### Selecting among crystals of three elements by transverse speed of sound

To find which of 11 crystals of three elements has a transverse speed of sound of 1.31 km/s within 0.20 km/s, candidates are calculated singly with PET-MAD-S 1.6 in UPET. Earlier calculations provide the mean nearest-neighbour distance of all candidates. They are listed here.

| candidate | mean nearest-neighbour distance (Å) |
|---|---|
| AlInP2 (Cm) | 2.417 |
| NbSi3C4 (R3m) | 1.914 |
| ZnCd2N2 (I4/mmm) | 2.059 |
| ScInN2 (P-3m1) | 2.271 |
| Ba2SbI (P4/mmm) | 3.471 |
| Ba2PdH6 (Cmce) | 2.079 |
| InB5N6 (Cm) | 1.535 |
| Si4PbC5 (I-4) | 1.926 |
| Y5GaN6 (Cm) | 2.189 |
| Cs4SeS4 (P-43m) | 2.890 |
| Zr4CN3 (Pm-3m) | 2.313 |

The choice among crystals of three elements is guided by earlier results. Within crystals of three elements, a larger mean nearest-neighbour distance mostly comes with a lower transverse speed of sound. The search starts with Y5GaN6, which gives 3.18 km/s. The result exceeds the target. Cs4SeS4, whose mean nearest-neighbour distance is larger at 2.890 Å, follows and gives 1.45 km/s. This is the crystal that was looked for, and the search ends.